Finding the biaxial strain in the (0001) plane that gives MgZn3O4 (P3m1) the wanted volume per atom

For MgZn3O4 (P3m1), we look for the biaxial strain in the (0001) plane at which the volume per atom comes to 12.621 Å³, allowing 0.030 Å³ either way. We use PBE in VASP for each calculation. The available settings are -2.4, -1.2, 0, +1.2 and +2.4 %, and runs can only be done at these values.

At 0 %, the first calculation gives 12.347 Å³. So far the value is too low. Here some physics helps: stretching a crystal usually gives it more volume. Following that, we try +2.4 % and get 12.627 Å³. This result is within the tolerance, and we are done after two runs. An interpolation between the runs puts the exact value of 12.621 Å³ at about +2.35 %.